The task is to find, among 12 crystals that contain indium, a crystal whose density of states near the Fermi level is 0.208 states/eV per atom, with a tolerance of 0.020 states/eV per atom. Each candidate is calculated in turn using PBE in CP2K. Earlier calculations give the mean nearest-neighbour distance for every candidate, as set out in the following table.

| candidate | structure | mean nearest-neighbour distance (Å) |
|---|---|---|
| InAuSe2 | P3m1 | 2.623 |
| Li3In | I4/mmm | 2.970 |
| GaInAu4 | C2 | 2.688 |
| Ga2In2Sb3As | R3m | 2.698 |
| Mg3In | Cu3Au type | 3.214 |
| LaInRh2Pb | I4mm | 2.820 |
| Ga3InAs2N2 | Pm | 2.135 |
| InAs | Pmmn | 2.868 |
| InHg | R-3m | 3.126 |
| LiIn2Ge | Heusler | 3.092 |
| LiInSe | P4/mmm | 2.691 |
| InNiPd2 | F-43m | 2.729 |

Within crystals that contain indium, earlier calculations suggest that a larger mean nearest-neighbour distance usually comes with a higher density of states near the Fermi level. That tendency guides which candidate is tried next. For the first candidate, InAs, the density of states near the Fermi level comes out at 0.359 states/eV per atom. Since the value exceeds the target, the next candidate should have a smaller mean nearest-neighbour distance. This is InAuSe2, at 2.623 Å, which yields 0.203 states/eV per atom. This crystal is therefore the one we were looking for, and no further candidates need checking.